At which biaxial strain in the (11-20) plane does the band gap of SnPbCl4 (R-3m) come to 2.944 eV, within 0.007 eV? The following runs with PBE in Quantum ESPRESSO 7.5 settle this. Runs are limited to -3.6, -2.4, -1.2 and 0 %, and no other setting can be chosen.

At -2.4 %, the first calculation gives 2.900 eV.

This is below the target, and one run does not show which way to go, so a second run is made at -1.2 %. It gives 2.943 eV. The result is within the tolerance, which ends the search.